The lattice parameter a of 8 crystals of space group F-43m that contain ruthenium is calculated one by one with AM05 (SIESTA) until one reaches 6.17 Å within 0.01 Å. Mean atomic mass of each candidate, already known:

```
candidate  mean atomic mass (u)
TaRuWMo                     140
TaVRuW                      129
TiTaRuW                     128
TiAgPtRu                    113
TaAgPtRu                    146
GaAgPtRu                    118
AlAgPtRu                    108
TaNbRuW                     140
```

The choice of candidates relies on earlier results for crystals of space group F-43m that contain ruthenium, in which a higher mean atomic mass has mostly come with a larger lattice parameter a.

Run 1, TaRuWMo: lattice parameter a 6.27 Å.

Above target. The next candidate, GaAgPtRu, has a lower mean atomic mass of 118 u and returns 6.17 Å.

Accepted as the crystal looked for. Total: two runs.